This search runs through 12 crystals of space group Cmce, one calculation at a time, until one has a volume per atom of 31.9 Å³, within 0.8 Å³. All calculations use PBE in Quantum ESPRESSO. We already know the mean atomic mass of all candidates. The table lists it.

| candidate | mean atomic mass (u) |
|---|---|
| Sn | 119 |
| LaSO | 62 |
| La2CuO4 | 58 |
| YBi2 | 169 |
| La2ZnO4 | 58 |
| Bi | 209 |
| LaBi2 | 186 |
| Ga | 70 |
| Ba2Tl2CuO6 | 77 |
| Cu3AgO2 | 55 |
| K2SnTe3 | 97 |
| In | 115 |

The choice of candidates is guided by what earlier results show for crystals of space group Cmce: a higher mean atomic mass usually comes with a larger volume per atom.

1. The first candidate is In, whose volume per atom comes out at 29.8 Å³.
2. To bring the value up toward the target, we take Sn, with a higher mean atomic mass of 119 u. Its result is 31.7 Å³.

With this, the target of 31.9 Å³ is met within the tolerance, and the search among the crystals is over.